Goal: among 11 crystals of space group P3m1, find one whose effective hole mass is 0.287 mₑ within 0.020 mₑ. Calculations use HSE06 in the unnamed plane-wave code, one crystal at a time. The structures were relaxed beforehand with r2SCAN.

Earlier calculations provide the following values of minimum direct gap for the candidates.

```
candidate   minimum direct gap (eV)
B3SbAsP                       2.205
AlGaSbP                       0.877
AlGa2InSb4                    0.590
Al3SbAsP                      1.381
GaAgO2                        2.799
AlGaSbAs                      0.369
GaB2P3                        2.065
TiZnN2                        2.489
TiCdN2                        1.689
CaTiN2                        3.204
Al6SbAs3P2                    1.206
```

Earlier results show a trend for crystals of space group P3m1. A larger minimum direct gap usually comes with a larger effective hole mass. We choose candidates with this in mind. We start with AlGa2InSb4, which gives 0.116 mₑ. The value is below the target. We move to a larger minimum direct gap and try AlGaSbP (0.877 eV), which gives 0.189 mₑ. The linear estimate is a minimum direct gap of about 1.262 eV. The closest remaining candidate is Al6SbAs3P2, at 1.206 eV, which gives 0.289 mₑ. That is the crystal we were after. The search ends.